## Identifying, among crystals that contain nitrogen, a crystal of given Young's modulus

The task is to find which of 13 crystals that contain nitrogen has a Young's modulus of 284.1 GPa, within 10.0 GPa. The Young's modulus is calculated for one candidate at a time with PET-OMat-S in UPET. The candidates and their formation energy, known from earlier calculations, are as follows.

| candidate | structure | formation energy (eV/atom) |
|---|---|---|
| HfNiN2 | I4_1/amd | -0.7784 |
| Y2AlN3 | I4/mmm | -1.3473 |
| Al4As2PN | R3m | -0.4676 |
| Li3FeN2 | Ibam | -0.4514 |
| Li4ScNbN4 | P2/m | -1.0320 |
| Ti4C3N | Pm-3m | -1.1347 |
| ZnGeN2 | P3m1 | -0.0654 |
| Zr2HfMoN4 | C2/m | -1.4481 |
| Ga3SbPN | Imm2 | -0.0545 |
| Y3Al2InN6 | P31m | -1.1343 |
| Sc7AlN8 | C2/m | -1.8417 |
| Sc3In2N5 | Immm | -1.0355 |
| Y2Al3Ga3N8 | Pm | -0.9888 |

Among crystals that contain nitrogen, a higher formation energy has in earlier results mostly gone with a lower Young's modulus, and the choice is made accordingly.

For the first candidate, Li4ScNbN4, the Young's modulus comes out as 251.6 GPa.

As the result lies below the target, Ti4C3N is chosen next for its lower formation energy of -1.1347 eV/atom. It yields 430.8 GPa.

As the result lies above the target, Sc3In2N5 is chosen next for its higher formation energy of -1.0355 eV/atom. It yields 282.9 GPa.

With this result the target of 284.1 GPa is met within the tolerance, and the search among the crystals ends here.